This section looks for a band gap of 0.82 eV, within 0.09 eV, among 10 crystals that contain tin. We compute the band gap of each candidate separately, with vdW-DF in SIESTA 5.4.2. These calculations start from structures relaxed beforehand with PBE.

We already know the mean atomic mass of every candidate. The values are listed here.

```
candidate              mean atomic mass (u)
Ag2Sn3 (P-3m1)                        114.4
RbKLa2Sn4O12 (I4/mmm)                  53.5
MgCdSn2O6 (R3)                         47.0
Sr2HfSnO6 (I4/m)                       56.8
KLaSn2O6 (P4/mmm)                      51.1
LaSnPb2 (P4/mmm)                      168.0
Sn3N4 (P6_3/m)                         58.9
Si2Ge7Sn (R3m)                         68.3
RbLaSn2O6 (P4/mmm)                     55.8
Sr2ZrSnO6 (Amm2)                       48.1
```

In earlier results for crystals that contain tin, the mean atomic mass and the band gap mostly move in opposite directions. A higher mean atomic mass thus points to a smaller band gap. This guides the choice.

We start with KLaSn2O6. The calculated band gap is 1.01 eV. Since the result is too high, RbLaSn2O6 comes next. Its mean atomic mass of 55.8 u is higher. The calculation gives 0.86 eV. The crystal matches the target within the tolerance. The search ends.